# Finding the biaxial strain in the (001) plane that gives Al4AsP3 (Amm2) a chosen band gap

Which biaxial strain in the (001) plane gives Al4AsP3 (Amm2) a band gap of 1.070 eV? A deviation of up to 0.020 eV is accepted. The band gap is calculated with LDA in GPAW. Only -3.6, -2.4, -1.2 and 0 % are open to calculation.

The first setting tried is 0 %. It yields 1.178 eV. The value from the first run is too high. That run used an extreme setting, so every remaining setting lies on one side. We try -1.2 % next and get 1.060 eV. This meets the target, 1.070 eV, within the tolerance. The search took two runs.